### Finding the biaxial strain in the (001) plane that gives BaTi2O5 (C2/m) a chosen effective hole mass

What biaxial strain in the (001) plane gives BaTi2O5 (C2/m) an effective hole mass of 2.69 mₑ, within 0.10 mₑ? r2SCAN calculations in VASP provide the answer. These calculations use structures previously relaxed with PBE. Calculations are available only at -3, -1.5, 0, +1.5 and +3 %.

The first result, at 0 %, is 3.64 mₑ. A second run is needed to find the direction, as the value is too high. At −3 % it gives 5.55 mₑ. A linear estimate from the last two runs puts the target near +1.5 %. The closest available setting is +1.5 %, which gives 3.05 mₑ. Since the last step fell short, the search moves on to +3 %, which gives 2.69 mₑ. The result is within the tolerance, and no further run is needed.

Below, each run appears in the order in which it was made.

| strain (%) | hole mass (mₑ) |
|---|---|
| 0 | 3.64 |
| −3 | 5.55 |
| 1.5 | 3.05 |
| 3 | 2.69 |